# Matching a wanted formation energy across crystals of space group R32

Which of 11 crystals of space group R32 has a formation energy of -1.298 eV/atom, within 0.100 eV/atom? The formation energy is calculated with PBEsol in SIESTA, one candidate at a time. The mean atomic mass of each candidate is already known and is listed below.

```
candidate  mean atomic mass (u)
Ag5Sb                       110
Sr3CaSi8                     44
NaLiMo2O6                    32
YGa3B4O12                    27
SrAl2PbO6                    44
AlGa3O6                      33
Pb5Sb                       193
SrHfAl2O6                    42
ScBiO3                       60
ScIn3O6                      49
YAlSe3                       71
```

Among crystals of space group R32, a higher mean atomic mass mostly goes with a higher formation energy, as earlier results show. The search uses this to pick candidates.

1. Starting with ScBiO3, the formation energy comes out as -2.492 eV/atom.
2. Too low, so we move to a higher mean atomic mass. For Ag5Sb, with 110 u, the result is 0.029 eV/atom.
3. From a straight line through the two latest results, the target lies at a mean atomic mass of roughly 84 u. We take YAlSe3, with 71 u, and obtain -1.320 eV/atom.

This is the crystal sought. It was found after three runs.